**Adjustment of share of Si replaced by Ge toward a set lattice parameter a for Si2N2O (Cmc2_1)**

The lattice parameter a of Si2N2O (Cmc2_1) was to be brought to 9.212 Å, within 0.020 Å, by choosing the share of Si replaced by Ge. Each run used PBEsol in the unnamed code. Runs were possible only at 0, 25, 50, 75 and 100 %.

At 50 %, the first run gave 9.157 Å.

One run below the target left the direction open, so the next was made at 75 %. It gave 9.241 Å. Results for the neighbouring settings 50 % and 75 % fell on either side of 9.212 Å, both outside the tolerance, so no setting was found. Interpolating linearly gave about 66 %. The closest run was 75 %, with 9.241 Å.